How the strain along [001] under uniaxial stress controls the volume per atom of RbKS3 (Cmc2_1)

The task is to find the strain along [001] under uniaxial stress at which RbKS3 (Cmc2_1) has a volume per atom of 27.336 Å³, to within 0.040 Å³, using calculations with PBEsol in VASP. The set of possible settings is fixed: runs can be made at -3, -1.5, 0, +1.5 and +3 %, but not at any other value.

We begin with a run at 0 %, which gives 27.546 Å³. Our current result is too high, and we know that stretching a crystal usually gives it more volume. This tells us which side of the range to search, and the next run, with −3 %, gives 27.107 Å³.

Fitting a straight line through the last two runs, we expect the target at about −1.4 %, so the next run is at −1.5 %, the nearest possible setting. It gives 27.322 Å³. Since the value now falls within the tolerance, no further runs are needed, and the search finishes after three runs.